# Screening crystals of space group Cm for a target band gap

Among 8 crystals of space group Cm, I look for one with a band gap of 3.024 eV, within 0.060 eV, calculating one candidate at a time with PBE0@PBE in GPAW. The structures come from an earlier relaxation with PBEsol, not with the method used here. I start from the known mean atomic mass of the candidates, listed here.

```
candidate	mean atomic mass (u)
Al4GaP5	33
Hf2SiGe3N8	51
Al3In5AsP7	59
Al3In2BN6	34
Al5Sb2As2P	56
Ga2AsP	61
Al5InSb4As2	74
Sn4P4I3Br	88
```

For crystals of space group Cm, earlier results show the band gap mostly falling as the mean atomic mass rises. I use this to pick the next candidate. Al5Sb2As2P goes first, at 2.085 eV. Since the result lies below the target, I pick Al3In2BN6, whose mean atomic mass is lower at 34 u. It gives 3.367 eV. Too high, so I move to a higher mean atomic mass. Hf2SiGe3N8 has 51 u and comes out at 3.049 eV. This meets the target 3.024 eV within the tolerance, and the search ends with this crystal.